**Tuning the volume per atom of Si3N4 (Fd-3m) through the share of Si replaced by Ge**

For Si3N4 (Fd-3m), we look for the share of Si replaced by Ge that brings the volume per atom to 8.7 Å³, allowing a deviation of 0.1 Å³, and we do so by running PBEsol calculations in VASP 6.6.1. The only settings at which we can run the calculation are 0, 16.7, 66.7, 83.3 and 100 %.

Starting at 0 %, we obtain 8.3 Å³. A value that is too low at an end of the range tells us which way to go, since settings exist on one side only. The next step is 16.7 %, and this run gives 8.6 Å³. This meets the target of 8.7 Å³ within the tolerance, which brings the search to an end.